Looking through crystals of the NiAs type for the right c-axis phonon-limited resistivity at 300 K

The task is to find which of 11 crystals of the NiAs type has a c-axis phonon-limited resistivity at 300 K of 27 μΩ cm, within 1 μΩ cm. We shall calculate the c-axis phonon-limited resistivity at 300 K with PBEsol in the unnamed plane-wave code, taking one candidate after another. Earlier calculations give the Drude plasma energy for every candidate, as shown here.

| candidate | Drude plasma energy (eV) |
|---|---|
| PtSn | 7.28 |
| PdSe | 5.08 |
| TiP | 3.88 |
| LaTe | 3.03 |
| CoTe | 4.87 |
| NiSb | 6.36 |
| NiSn | 7.02 |
| VP | 3.21 |
| AlRu | 7.27 |
| PdSn | 7.32 |
| ZrTe | 2.69 |

Among crystals of the NiAs type, a higher Drude plasma energy has mostly gone with a lower c-axis phonon-limited resistivity at 300 K in earlier results, and this helps us decide what to try next.

1. First, NiSb: the calculation gives 10 μΩ cm.
2. That is too low, so we pick a crystal with a lower Drude plasma energy: ZrTe, whose Drude plasma energy is 2.69 eV. It gives 28 μΩ cm.

This is close enough, so this crystal is our answer after two runs.